Calculations with PBEsol in VASP are used to find, among 11 films that contain arsenic, one whose ionisation energy equals 4.77 eV within 0.03 eV. One candidate is calculated at a time.

Each candidate's mean nearest-neighbour distance has already been calculated. The values are given in the table below.

```
candidate	crystal structure	film	mean nearest-neighbour distance (Å)
Cd2AsCl(11-20)	R3m	8.8 Å	2.552
Al2Ga3Sb4As(010)	Cm	8.6 Å	2.567
Ga2InAs3(010)	Cmc2_1	3.5 Å	2.444
In2AsN(11-20)	R3m	3.9 Å	2.202
Ga2In3As5(11-20)	R3m	8.4 Å	2.514
Al2AsP(11-20)	P3m1	11.9 Å	2.369
Al3Ga2Sb4As(11-20)	R3m	8.6 Å	2.589
Mg2AsCl(11-20)	R3m	6.5 Å	2.533
AlGa4AsP4(100)	Imm2	3.9 Å	2.300
Ga3As2N(100)	Imm2	5.6 Å	2.095
Ga5As2P3(100)	C2	4.4 Å	2.523
```

In earlier results for films that contain arsenic, the ionisation energy was mostly lower when the mean nearest-neighbour distance was larger. This tendency is used to select among the candidates. For Mg2AsCl(11-20), the first crystal calculated, the ionisation energy is 4.63 eV. This result is too low. A crystal with a smaller mean nearest-neighbour distance is therefore next. This is Ga2In3As5(11-20), with a mean nearest-neighbour distance of 2.514 Å. It gives 4.95 eV. As the result exceeds the target, the next candidate should have a larger mean nearest-neighbour distance. Ga5As2P3(100), with 2.523 Å, yields 4.77 eV. As the result falls within the tolerance, this crystal is the one the search was for.